### Finding the biaxial strain in the (001) plane that gives Al3Ga3P2N4 (Cm) a specified density

This problem asks for the biaxial strain in the (001) plane that brings the density of Al3Ga3P2N4 (Cm) to 4.20 g/cm³, within 0.01 g/cm³. Each run is a PBEsol calculation in VASP. Runs are possible at -3.6, -2.4, -1.2 and 0 %, and at no intermediate or other setting.

A first run is made at −2.4 %. It gives 4.32 g/cm³. It is known that stretching a crystal usually lowers its density. As the value so far is too high, the next setting lies on the side this indicates, and the run at 0 % gives 4.20 g/cm³. At 0 %, the value of 4.20 g/cm³ meets the target of 4.20 g/cm³, and the search is complete after two runs.